Searching among crystals that contain silicon for a crystal with a chosen maximum zone-centre phonon frequency without LO shift

Target for this search: a maximum zone-centre phonon frequency without LO shift of 436 cm⁻¹, within 20 cm⁻¹, among 13 crystals that contain silicon. Candidates are calculated in turn with WC in SIESTA. Listed here is volume per atom for the candidates, as found in earlier calculations.

| candidate | structure | volume per atom (Å³) |
|---|---|---|
| LaCo3Si2 | P6/mmm | 14.1 |
| Cu2HgSiSe4 | I-42m | 22.3 |
| Au2HgSiSe4 | I-42m | 25.3 |
| Si4GeC3 | P-43m | 12.8 |
| Li2HgSiSe4 | I-42m | 23.6 |
| SiGeO4 | Cmmm | 8.8 |
| SiO2 | rutile | 7.9 |
| MgSiO3 | R32 | 8.8 |
| Ca2Si | Pnma | 26.8 |
| Si3N4 | I-43d | 9.7 |
| Hf2SiGeO8 | I-4 | 10.0 |
| TaSi | rock salt | 16.7 |
| SnSiO4 | Cmmm | 10.2 |

For crystals that contain silicon, earlier results indicate that maximum zone-centre phonon frequency without LO shift mostly falls where volume per atom is larger. The search uses this to pick candidates.

1. Starting with SiO2, the calculation gives 930 cm⁻¹.
2. Since the result is too high, Cu2HgSiSe4 is chosen next for its larger volume per atom of 22.3 Å³, and it gives 400 cm⁻¹.
3. Since the result is too low, TaSi is chosen next for its smaller volume per atom of 16.7 Å³, and it gives 368 cm⁻¹.
4. That is further from the target than before, so the volume per atom of TaSi did not predict it well. The search continues. Since the result is too low, LaCo3Si2 is chosen next for its smaller volume per atom of 14.1 Å³, and it gives 424 cm⁻¹.

This crystal is the one that was looked for, and the search ends here.